### How the share of Cd replaced by Mg can be chosen to give CdSe (zinc blende) a set mean nearest-neighbour distance

Our aim is to find the share of Cd replaced by Mg at which CdSe (zinc blende) has a mean nearest-neighbour distance of 2.590 Å, within 0.003 Å. To this end we carry out a series of r2SCAN calculations in the unnamed plane-wave code. In answering this, we are restricted to the settings at which a run can be made, namely 0, 33.3, 50, 83.3 and 100 %.

At 33.3 %, the first calculation gives a value of 2.600 Å. The value is above the target, but from one run alone we cannot tell in which direction to go. A second run at 50 % gives 2.592 Å. The result therefore lies close enough to the target of 2.590 Å, and we stop after two runs.